Target band gap of BaIF (P4/nmm): determination of the share of Ba replaced by Sr

At which share of Ba replaced by Sr does the band gap of BaIF (P4/nmm) reach 4.157 eV, within 0.010 eV? Calculations with PBEsol in VASP 6.6.1 answer this. The crystal structures were relaxed beforehand with PBE. The choice of setting is restricted to 0, 25, 50, 75 and 100 %.

A first run at 25 % yields 4.086 eV. Too low. One run gives no direction, so a second is made at 75 %: 4.122 eV.

The change went the right way but not far enough. At 100 %, further on, the result is 4.155 eV. This meets the target within the tolerance, and no further runs are needed.